Screening of crystals of space group P6/mmm that contain silver by volume per atom

Among 12 crystals of space group P6/mmm that contain silver, a crystal with a volume per atom within 0.30 Å³ of 16.49 Å³ is sought. Each candidate is calculated in turn with PBE, using GPAW. The table below gives the known mean atomic mass of every candidate.

| candidate | mean atomic mass (u) |
|---|---|
| Li2Ag | 40.58 |
| AgPb2 | 174.09 |
| CoCu2Ag | 73.47 |
| Ag2P | 82.24 |
| In2Ag | 112.50 |
| SrAg5 | 104.50 |
| Ag2Pb | 140.98 |
| Ag2Hg | 138.78 |
| Ag2Bi | 141.57 |
| ZrAg3B2 | 72.74 |
| NaAlAg3 | 74.72 |
| AgSn2 | 115.10 |

Since earlier results for crystals of space group P6/mmm that contain silver mostly pair a higher mean atomic mass with a larger volume per atom, the candidates are chosen accordingly.

Starting with AgPb2, the result is 27.89 Å³. Being above the target, this calls for a lower mean atomic mass. ZrAg3B2, at 72.74 u, gives 14.67 Å³. A straight line through the last two results puts the target at a mean atomic mass of about 86.69 u. Of the remaining candidates, Ag2P comes nearest (82.24 u) and gives 17.84 Å³. From a straight line through the two latest results, the target corresponds to a mean atomic mass of roughly 78.19 u. Among the remaining crystals, NaAlAg3 (74.72 u) is closest. Its result is 19.92 Å³. Contrary to the rule of thumb, NaAlAg3 lies further from the target. The mean atomic mass alone does not decide the result, and the search goes on. Being above the target, this calls for a lower mean atomic mass. CoCu2Ag, at 73.47 u, gives 16.32 Å³. With a result inside the tolerance, this is the crystal sought, found after five runs.